Selection by bulk modulus within a set of crystals that contain germanium

Which of the 10 crystals that contain germanium has a bulk modulus of 105.8 GPa, within 6.0 GPa? To answer this, candidates were calculated one after another with PBE in VASP.

Prior calculations have established the volume per atom of all the candidates, and we summarise them as follows.

| candidate | structure | volume per atom (Å³) |
|---|---|---|
| Si8GeC | Imm2 | 18.404 |
| SiGe3C4 | P-43m | 11.755 |
| Si4GeSnC2 | Pm | 17.011 |
| GeO2 | Fd-3m | 21.299 |
| CoIrSiGe | P2_1 | 13.066 |
| Hf2SiGeO8 | Cmmm | 10.795 |
| Si3Ge | P-4m2 | 21.148 |
| ZnGeCl6 | R-3 | 22.704 |
| Ca3GeS | Pm-3m | 29.122 |
| Ca3GeAs | Pm-3m | 33.340 |

The selection relied on a trend seen in earlier results for crystals that contain germanium, in which a larger volume per atom usually accompanies a lower bulk modulus.

1. SiGe3C4 was calculated first, with a bulk modulus of 182.2 GPa.
2. Since the value was too high, Si3Ge was calculated next, its volume per atom of 21.148 Å³ being larger. The result was 81.9 GPa.
3. Linear estimation from the two most recent results points to a volume per atom of about 18.910 Å³. Among the remaining crystals, Si8GeC, with 18.404 Å³, is closest and gave 95.8 GPa.
4. Joining the last two results by a straight line gives a volume per atom of approximately 16.430 Å³ for the target. The candidate nearest to this, Si4GeSnC2 (17.011 Å³), returned 104.5 GPa.

As the value lies within the tolerance, this is the crystal sought, found after four runs.